Candidates: 10 crystals of space group P4/mmm that contain oxygen. The volume per atom of each is calculated in turn with PBEsol in VASP 6.6.1 until one reaches 11.6 Å³ within 0.2 Å³.

The table below gives the mean atomic mass of every candidate, which is known beforehand.

```
candidate    mean atomic mass (u)
Sc8Te3SO8                      45
SrNiCO2                        38
BaHfSnPbO6                     74
Ca2CdNiO6                      35
NaYGe2O6                       35
Sr2TiMnO6                      37
MgCu3O4                        35
Mg3ZnO4                        25
LaScAl2O6                      33
Ba4Zr3TiO12                    53
```

Guide for crystals of space group P4/mmm that contain oxygen: a higher mean atomic mass mostly means a larger volume per atom, according to earlier results.

1. The search starts with MgCu3O4, which gives 9.2 Å³.
2. The result is below the target, so the next candidate has a higher mean atomic mass: Ba4Zr3TiO12, at 53 u. It gives 14.1 Å³.
3. Joining the last two results by a straight line gives a mean atomic mass of roughly 44 u for the target. The closest candidate left is Sc8Te3SO8, with 45 u. It gives 15.4 Å³.
4. The value for Sc8Te3SO8 is further from the target than before, which the rule of thumb does not predict. Other factors besides the mean atomic mass apply, and the search proceeds. Since the value exceeds the target, Sr2TiMnO6 is chosen next for its lower mean atomic mass of 37 u. Result: 11.3 Å³.
5. From a straight line through the two latest results, the target corresponds to a mean atomic mass of about 38 u. The next candidate is SrNiCO2, at 38 u, with a result of 11.6 Å³.

The target of 11.6 Å³ is met by this crystal, and the search stops here.